Exercise: at which biaxial strain in the (001) plane does the maximum zone-centre phonon frequency without LO shift of KNaGeF6 (F-43m) reach 612 cm⁻¹, within 1 cm⁻¹? We answer this with calculations using PBE in GPAW 26.7.0. The runs can be done at -1.5, -1, -0.5 and 0 %. No other settings are possible.

The first setting is 0 %. The value there is 602 cm⁻¹. The first run used a setting at one end of the range, and its value is too low. Only settings on one side remain. The next run uses −1 %. It gives 608 cm⁻¹. Draw a straight line through the last two results. It meets the target near −1.67 %. We run at −1.5 %, the closest setting. The result is 612 cm⁻¹. The result lies within the tolerance. We are done after three runs.